Crystals that contain niobium: selection by density of states near the Fermi level

Among 10 crystals that contain niobium, a crystal with a density of states near the Fermi level of 0.85 states/eV per atom ± 0.01 states/eV per atom is sought. Candidates are calculated one by one with LDA in Quantum ESPRESSO. The candidates and their volume per atom, taken from earlier calculations:

```json
[
  {"candidate": "TaNbO4", "structure": "Cmmm", "volume per atom (Å³)": 11.45},
  {"candidate": "NbSiC2", "structure": "P-4m2", "volume per atom (Å³)": 11.99},
  {"candidate": "NbS2", "structure": "P6_3/mmc", "volume per atom (Å³)": 18.35},
  {"candidate": "NbPd3", "structure": "I4/mmm", "volume per atom (Å³)": 14.64},
  {"candidate": "Li2NbOsO6", "structure": "R3", "volume per atom (Å³)": 10.00},
  {"candidate": "Ti2Nb2VN5", "structure": "R3m", "volume per atom (Å³)": 9.42},
  {"candidate": "Nb4N3", "structure": "I4/mmm", "volume per atom (Å³)": 11.46},
  {"candidate": "Ti4NbN5", "structure": "R-3m", "volume per atom (Å³)": 9.34},
  {"candidate": "NbAl2Ir", "structure": "P4/mmm", "volume per atom (Å³)": 14.73},
  {"candidate": "ZrNb3C4", "structure": "R-3m", "volume per atom (Å³)": 11.21}
]
```

Trend for crystals that contain niobium from earlier results: larger volume per atom, mostly higher density of states near the Fermi level. The search follows this trend.

Run 1: NbSiC2, density of states near the Fermi level 0.65 states/eV per atom. Since the result falls short of the target, the search turns to NbAl2Ir, whose volume per atom is larger, at 14.73 Å³. Its result is 0.55 states/eV per atom. With NbAl2Ir, the result moved away from the target instead of toward it. The volume per atom alone does not decide, and the search is continued. Since the result falls short of the target, the search turns to NbS2, whose volume per atom is larger, at 18.35 Å³. Its result is 0.85 states/eV per atom. This is within the tolerance of the target, so this crystal is the one sought.